# Biaxial strain in the (001) plane required for a target minimum direct gap in Al2Se2BrCl (Pmm2)

At which biaxial strain in the (001) plane does the minimum direct gap of Al2Se2BrCl (Pmm2) reach 1.44 eV, within 0.01 eV? This is answered with PBE+D3 calculations in PySCF. The crystal structures were relaxed beforehand with PBE+D3(BJ). The available settings are limited to -2.4, -1.2, 0, +1.2 and +2.4 %.

At 0 % the result is 1.46 eV. The result exceeds the target, but one point does not fix the direction. Second run at -1.2 %: 1.40 eV. Result: no suitable setting. The target, 1.44 eV, is bracketed by -1.2 % and 0 %, which are adjacent among the available settings. Neither is within tolerance. The nearest value, 1.46 eV, comes from 0 %. Interpolating linearly gives about -0.4 %.